Crystals of space group P-62m: looking for a suitable density

To find a crystal with a density of 5.952 g/cm³ (within 0.200 g/cm³) among 8 crystals of space group P-62m, I ran r2SCAN+rVV10 calculations in the unnamed code, one candidate after another.

The mean atomic mass of each candidate, which was already available, is shown in the table that follows.

| candidate | mean atomic mass (u) |
|---|---|
| Ti5V | 48 |
| Ti5Nb | 55 |
| Ni2Si | 48 |
| B6P5N | 19 |
| TiIrSi | 89 |
| TiTaSi | 86 |
| TiRuGe | 74 |
| Ti5Ta | 70 |

I chose candidates with one trend in mind: in earlier results for crystals of space group P-62m, those with a higher mean atomic mass tend to have a higher density.

First up was Ti5V, at 4.870 g/cm³. The value falls short, which calls for a higher mean atomic mass. Ti5Nb, with 55 u, gave 5.295 g/cm³. A linear estimate based on the last two runs points to a mean atomic mass of about 66 u, so I took Ti5Ta, whose mean atomic mass of 70 u is the nearest remaining. It gave 6.709 g/cm³. I've come to the end of the search without finding a match. Going by the results so far and the rule we've been searching by, the crystal we want should have a mean atomic mass between 55 u and 70 u, but none of the candidates I haven't yet tried falls in that range. Over three runs in all, the nearest I got was Ti5Nb, at 5.295 g/cm³.